Target in-plane stress for AlAgSe2 (I-42d): a search over biaxial strain in the (001) plane

Here the biaxial strain in the (001) plane is varied until the calculated in-plane stress of AlAgSe2 (I-42d) lies within 0.1 GPa of -0.3 GPa. All runs use PBEsol in VASP. Calculations are limited to a fixed set of settings, namely -1, -0.5, +0.5 and +1 %.

Starting at +0.5 %, the workflow obtains 0.3 GPa. It is known that more stretching needs more tensile stress. With the value so far too high, the workflow continues on the side this indicates and calculates -0.5 %, which yields -0.3 GPa. Since the result falls inside the tolerance, the search is complete after two runs.